We want to find, among 12 crystals that contain copper, a crystal with a formation energy of -1.839 eV/atom, allowing 0.100 eV/atom either way. The formation energy is calculated one candidate after another with vdW-DF-C09 in SIESTA.

From earlier calculations we have the mean nearest-neighbour distance for each candidate. These values are shown below.

| candidate | mean nearest-neighbour distance (Å) |
|---|---|
| In2Cu3Ag (Amm2) | 2.6604 |
| Sr2CuS2O (Immm) | 2.3591 |
| Cu3Ag3Sn2 (Pmm2) | 2.7490 |
| ScInCu2O4 (P2/m) | 1.9145 |
| Al6CuPt3Rh2 (Cmmm) | 2.6301 |
| ScGaCu2O4 (P-3m1) | 1.8960 |
| ScAlCu2O4 (P2/m) | 1.8839 |
| Ba2La2CuO6 (I4/mmm) | 2.2444 |
| ScGaCu2O4 (P2/m) | 1.8952 |
| Co5CuTe8 (F-43m) | 2.4849 |
| Na4CuPdF8 (P-1) | 2.0532 |
| CuAgSi4P6 (Cm) | 2.2630 |

Among crystals that contain copper, earlier results show that a larger mean nearest-neighbour distance mostly goes with a higher formation energy. This trend helps us decide which candidate to try next.

The first candidate is ScGaCu2O4 (P-3m1), and its formation energy comes out as -2.006 eV/atom. The value lies below the target, so the next candidate should have a larger mean nearest-neighbour distance. We take ScInCu2O4, with 1.9145 Å, and obtain -1.868 eV/atom. This is the crystal we were looking for, and it took two runs to find it.